Finding the biaxial strain in the (001) plane that gives La2Mn3Ir3Ge4 (P2/m) a target in-plane stress

Problem: find the biaxial strain in the (001) plane for which the in-plane stress of La2Mn3Ir3Ge4 (P2/m) is -1.5 GPa, within 0.3 GPa. Method: calculations with MACE-MPA-0, carried out in MACE. Calculations can only be carried out at the following settings: -1.5, -0.75, +0.75 and +1.5 %.

The search begins with a run at +1.5 %, which gives 2.5 GPa. The value so far is too high. Since more stretching needs more tensile stress, the next setting to try is +0.75 %, which gives 1.3 GPa. From a straight line through the two latest points, the target should be near -1.00 %. At -0.75 %, the nearest possible setting, we get -1.5 GPa. So -0.75 % is the setting we were looking for: it gives -1.5 GPa, which meets the target, and it took three runs to get there.

The runs described so far are summarised in the following table, in the order they were made.

```
strain (%)	in-plane stress (GPa)
1.5	2.5
0.75	1.3
-0.75	-1.5
```